The goal is a formation energy of -2.728 eV/atom, within 0.100 eV/atom, and the candidates are 11 crystals that contain potassium. Calculations with SevenNet-0 in SevenNet 0.13.0 are done for one candidate at a time. The following table gives the volume per atom of the candidates, based on earlier calculations.

```
candidate   structure  volume per atom (Å³)
KTlF4          I4/mcm                 16.55
KLiNb2O6          R32                 12.59
RbKAl2F8         Cmmm                 14.11
Rb3K3Ag2O2      P-4m2                 33.22
KBe2BO3F2        R-3c                 12.30
KBaGeO3F        P-6m2                 22.27
KNaTa2O6         Amm2                 12.86
KYZr2O6          Amm2                 14.68
KAsCO             R3m                 29.00
K3P          P6_3/mmc                 35.67
KSrTi2O6       P4/mmm                 12.34
```

Since earlier results for crystals that contain potassium mostly pair a larger volume per atom with a higher formation energy, the volume per atom of each candidate serves as a guide to its formation energy.

The first candidate is KBaGeO3F, and its formation energy comes out at -2.215 eV/atom.

That is too high. A candidate with a smaller volume per atom is needed, so KTlF4 (16.55 Å³) comes next and gives -2.165 eV/atom.

Contrary to the rule of thumb, KTlF4 moved the result further from the target. This shows that the volume per atom is not all that matters. We continue. Since the value is too high, the next choice is KBe2BO3F2, with a smaller volume per atom of 12.30 Å³. The result is -2.870 eV/atom.

A straight line through the last two results puts the target at a volume per atom of about 13.16 Å³. Of the candidates left, KNaTa2O6 comes nearest, at 12.86 Å³, and it gives -2.688 eV/atom.

With this result, the search for a crystal near -2.728 eV/atom is complete.